Using PBE in CP2K, we search for the pressure that gives Si7Ge8Sn (P-4m2) a band gap of 0.312 eV, within 0.007 eV. Only the settings 0, 2, 4 and 6 GPa were available for the calculations.

The search begins at 0 GPa, with a result of 0.400 eV.

Because the starting setting was already at the edge of the range, a result that is too high leaves the search with only one direction to move in. Trying 4 GPa next gives 0.308 eV.

The result is within the tolerance, so the search is complete after two runs in total.

If we interpolate between the runs, a value of exactly 0.312 eV would lie near 3.83 GPa.